**Target in-plane stress for MgSiAs2 (I-42d): scan of biaxial strain in the (001) plane**

Which biaxial strain in the (001) plane gives MgSiAs2 (I-42d) an in-plane stress of 1.0 GPa within 0.2 GPa? Runs with r2SCAN+D3(BJ) in VASP answer this. Runs are possible only at -3, -1.5, +1.5 and +3 %.

Starting at -3 %, the result is -2.5 GPa. -1.5 % comes next, because the value is too low and more stretching needs more tensile stress. It yields -1.2 GPa. A straight line through the last two results points to about +1.0 %. The nearest setting, +1.5 %, gives 1.1 GPa. That matches 1.0 GPa within tolerance, and the search stops here, after three runs.